For MoS2 (R3m) we seek the biaxial strain in the (0001) plane that brings its band gap to 0.749 eV, allowing a tolerance of 0.007 eV. The calculations are run with PBE+D3(BJ) in VASP. Only the settings 0, +0.75, +1.5 and +2.25 % can be computed. Intermediate values are not available.

A first calculation at 0 % yields 0.772 eV. The opening run, at an extreme setting, gave too high a value. That leaves settings on a single side. Next is +0.75 %, with a result of 0.754 eV. That result is close enough to the target of 0.749 eV, and the search ends after two runs.